At which biaxial strain in the (001) plane does the mean nearest-neighbour distance of Mg2Zn2Te3S (Pm) come to 2.5408 Å, within 0.0010 Å? I answered this with calculations using PBEsol in VASP. Only -0.8, 0, +0.8 and +1.6 % can be used as settings.

At 0 %, the first calculation yields 2.5491 Å.

The value so far is too high. Since stretching a crystal usually moves its atoms apart, I moved to −0.8 %, which gave 2.5413 Å. That is close enough to the target of 2.5408 Å, and no further runs were needed.